To find a crystal among 11 crystals that contain oxygen whose band gap equals 5.58 eV within 0.20 eV, we calculated the band gap candidate by candidate using PBE+D3(BJ) in Quantum ESPRESSO. The structures entering the calculations were taken from an earlier relaxation with PBEsol. Each candidate's mean atomic mass was known beforehand and is given in the table below.

| candidate | structure | mean atomic mass (u) |
|---|---|---|
| Si2SnO6 | C222 | 30 |
| MgCuO2 | R-3m | 30 |
| SnSiO4 | Pnc2 | 35 |
| KAgO2 | Cmcm | 45 |
| GeO2 | P6_422 | 35 |
| GeO2 | rutile | 35 |
| Si6GeSnO16 | C2 | 26 |
| SiO2 | P6_422 | 20 |
| AlGaO3 | C2/m | 29 |
| SiO2 | P6_222 | 20 |
| Mg2Sn3O5 | I-4m2 | 48 |

Earlier results for crystals that contain oxygen link a higher mean atomic mass to a smaller band gap in most cases, and this tendency served as a guide in choosing among them.

The search started with GeO2 (P6_422), whose band gap comes out as 3.29 eV. The value falls short of the target, and we therefore selected Si6GeSnO16, whose mean atomic mass of 26 u is lower. Its calculation gives 4.02 eV. This is below the target, so we turned to a crystal with a lower mean atomic mass, namely SiO2 (P6_422) (20 u), which gives 5.64 eV. The crystal thus meets the target of 5.58 eV within the tolerance and is the one the search was aimed at.